Finding the biaxial strain in the (110) plane at which AlPt3 (Cu3Au type) reaches a chosen Fermi velocity

Calculations with PBEsol+SOC in GPAW are used to find out which biaxial strain in the (110) plane brings the Fermi velocity of AlPt3 (Cu3Au type) to 3.481 ×10⁵ m/s, to within 0.005 ×10⁵ m/s. Before these calculations, the crystal structures were relaxed with r2SCAN, which is another method. No settings other than -1.6, -0.8, 0, +0.8 and +1.6 % can be used in the calculations.

The search starts at 0 %, where the result is 3.520 ×10⁵ m/s. So far the value is too high, and one run cannot tell which way to go. The second run, at -0.8 %, gives 3.552 ×10⁵ m/s. Following a straight line through the last two points, the target should be reached at about +0.98 %. At +0.8 %, the closest setting available, the result is 3.496 ×10⁵ m/s. A linear estimate from the last two runs gives about +1.23 %. The next run is therefore made at +1.6 %, the nearest available setting, and gives 3.484 ×10⁵ m/s. Since this lies within the tolerance, no further runs are needed.